It is to be determined at which shear strain between [110] and [001] the band gap of Sr3CaSe4 (Pm-3m) is 2.113 eV, with a tolerance of 0.004 eV. LDA calculations in SIESTA are used for this. Calculations can be carried out only at the following settings: 0, +1.12, +2.25 and +3.38 %.

A first run was made at 0 %, giving 2.142 eV.

The first run was made at an end of the available range, and the value obtained was too high. Only settings on one side therefore remain, and +1.12 % is used next. A value of 2.114 eV is obtained. The result lies within the tolerance of the target, and no further runs are made. In total, two runs were required.